At which strain along [110] under uniaxial stress does the minimum direct gap of SnO2 (rutile) reach 0.366 eV, within 0.005 eV? This is determined here through rVV10 calculations in VASP 6.6.1. Results can be obtained at -0.8, 0, +0.8 and +1.6 %. Intermediate or additional settings are not available.

At 0 %, the initial calculation yields 0.403 eV.

The value exceeds the target, and one run alone does not indicate the direction of change. A second run at +1.6 % yields 0.331 eV.

On a linear estimate from the last two runs, about +0.82 % is required. The run at +0.8 %, closest to this, gives 0.366 eV.

The value is sufficiently close to the target of 0.366 eV, and the search is complete after three runs.